This section searches 15 crystals of three elements for a crystal with an effective hole mass of 1.0 mₑ, allowing a deviation of 0.1 mₑ. Calculations with PBE in VASP 6.6.1 are carried out for one candidate after another.

For each candidate, the band gap has already been calculated. These values are given in the table that follows.

\begin{tabular}{lrr}
\hline
candidate & structure & band gap (eV) \\
\hline
CaMnTe2 & C2/m & 0.607 \\
Y3Ga2N5 & R-3m & 0.569 \\
Li3PO4 & Pmn2\_1 & 5.922 \\
B2PN & P3m1 & 0.440 \\
Na4BrCl3 & I4/mmm & 4.708 \\
Ga2CdTe4 & I-4 & 1.031 \\
Si3Ge2O10 & C2 & 4.399 \\
Ge5SnN8 & F-43m & 1.365 \\
RbSnCl3 & cubic perovskite & 0.938 \\
Pb5Te4S & R3m & 0.567 \\
Sn2Bi2O7 & Fd-3m & 2.713 \\
Li7AgO4 & R-3m & 2.200 \\
HfNF & P-1 & 2.911 \\
ZnCd2Te3 & Cm & 0.598 \\
In2TeS & Fdd2 & 0.967 \\
\hline
\end{tabular}

Earlier results for crystals of three elements indicate that the band gap and the effective hole mass mostly rise together. Candidates with a larger band gap are therefore expected to have a larger effective hole mass. Starting with In2TeS, the search obtains an effective hole mass of 0.5 mₑ. The value falls short of the target. The next choice is Ge5SnN8, which has a larger band gap of 1.365 eV, and the calculation gives 1.0 mₑ. That result is within the tolerance, so this is the crystal that was sought.